## Finding the thickness of a film with (010) faces that gives PbO2 (Pbcn) a chosen electron affinity

Calculations with LDA in GPAW 26.7.0 are used to find out at which thickness of a film with (010) faces the electron affinity of PbO2 (Pbcn) equals 7.21 eV, within 0.01 eV. A relaxation with r2SCAN preceded these calculations and provided the crystal structures. Only the following settings are available for runs: 5.9, 8.9, 11.9 and 14.8 Å.

A first calculation at 11.9 Å yields 7.15 eV.

The first value lies below the target. To learn which way to move, we add a run at 14.8 Å, giving 7.21 eV. The value falls within the tolerance, so no further runs are needed. In all, the search took two runs.